The aim is to find the pressure at which Al3InN4 (P-43m) has a volume per atom of 11.632 Å³, to within 0.010 Å³. The runs use PBE in VASP. The choice is limited to 0, 1.5, 3 and 4.5 GPa. Settings in between can't be run.

Run one is at 0 GPa and yields 11.836 Å³. The value so far is too high. Since pressure lowers the volume per atom, the next setting to try is 1.5 GPa. It gives 11.736 Å³. A linear estimate from the last two points puts the target near 3.1 GPa. We run the closest available setting, 3 GPa, and get 11.639 Å³. That is within the tolerance, so the search stops here.